For Sc3BiO6 (R3), we look for the share of Sc replaced by Al giving a birefringence of -0.016, accepting results within 0.004. The calculations use PBEsol in VASP 6.6.1. Only the settings 0, 33.3, 66.7 and 100 % are available for runs in this workflow.

A first calculation at 100 % returns 0.005.

The first run used a setting at the end of the available range, and its result was too high. Only settings on one side therefore remain, and the next to try is 66.7 %, which gives -0.016. This lies within the tolerance, so the search ends.